This search asks which of 13 films that contain tantalum has a surface energy of 2.33 J/m² to within 0.09 J/m². Candidates are calculated one by one with PBE, using CP2K 2026.2.

Earlier calculations give the mean nearest-neighbour distance for every candidate, as listed here.

```json
[
  {"candidate": "YTaO4(100)", "crystal structure": "I-4m2", "film": "6.0 Å", "mean nearest-neighbour distance (Å)": 1.97},
  {"candidate": "Ta2AsP(010)", "crystal structure": "Imm2", "film": "5.1 Å", "mean nearest-neighbour distance (Å)": 2.50},
  {"candidate": "TiTaSi4(010)", "crystal structure": "P2/c", "film": "8.6 Å", "mean nearest-neighbour distance (Å)": 2.56},
  {"candidate": "TaNbMo2(110)", "crystal structure": "Heusler", "film": "4.5 Å", "mean nearest-neighbour distance (Å)": 2.65},
  {"candidate": "ScTaO4(001)", "crystal structure": "P2/c", "film": "5.2 Å", "mean nearest-neighbour distance (Å)": 1.89},
  {"candidate": "TaMoN(100)", "crystal structure": "P4/nmm", "film": "6.2 Å", "mean nearest-neighbour distance (Å)": 2.09},
  {"candidate": "TaNbC2(11-20)", "crystal structure": "P-6m2", "film": "9.1 Å", "mean nearest-neighbour distance (Å)": 2.16},
  {"candidate": "HfTaO4(11-20)", "crystal structure": "R-3m", "film": "3.5 Å", "mean nearest-neighbour distance (Å)": 1.97},
  {"candidate": "TaAs(110)", "crystal structure": "I4_1md", "film": "6.1 Å", "mean nearest-neighbour distance (Å)": 2.59},
  {"candidate": "TaNbN2(010)", "crystal structure": "Imm2", "film": "5.7 Å", "mean nearest-neighbour distance (Å)": 2.08},
  {"candidate": "TaC(11-20)", "crystal structure": "P6_3/mmc", "film": "3.7 Å", "mean nearest-neighbour distance (Å)": 2.03},
  {"candidate": "Ta2O5(010)", "crystal structure": "Pmmn", "film": "6.5 Å", "mean nearest-neighbour distance (Å)": 1.93},
  {"candidate": "LuTaO4(001)", "crystal structure": "P2/c", "film": "10.5 Å", "mean nearest-neighbour distance (Å)": 1.94}
]
```

Among films that contain tantalum, a larger mean nearest-neighbour distance has in earlier results mostly gone with a higher surface energy, and we use this to pick the next candidate.

1. First we calculate Ta2O5(010) and obtain 0.70 J/m².
2. This is too low, so we go to a crystal with a larger mean nearest-neighbour distance: TiTaSi4(010), whose mean nearest-neighbour distance is 2.56 Å. It gives 2.35 J/m².

This is the crystal we were after, which ends the search after two runs.